Strain along [111] under uniaxial stress required for a given maximum zone-centre phonon frequency without LO shift in BP (zinc blende)

At which strain along [111] under uniaxial stress does the maximum zone-centre phonon frequency without LO shift of BP (zinc blende) reach 813.68 cm⁻¹, within 1.00 cm⁻¹? This is determined by calculations with PBEsol in VASP 6.6.1. Calculations can be carried out at -1.5, -1, -0.5 and 0 % and at no other settings.

At 0 %, 809.79 cm⁻¹ is obtained.

−0.5 % was chosen next, because the first run, made at one end of the range, had given a value that was too low and left settings on only one side. It gave 817.16 cm⁻¹. The target of 813.68 cm⁻¹ is bracketed by the results for −0.5 % and 0 %, and these settings are neighbours, but both results are outside the tolerance. The search therefore ends without a setting. The closest result is 817.16 cm⁻¹, obtained with −0.5 %. A straight line between the two results gives about −0.26 %.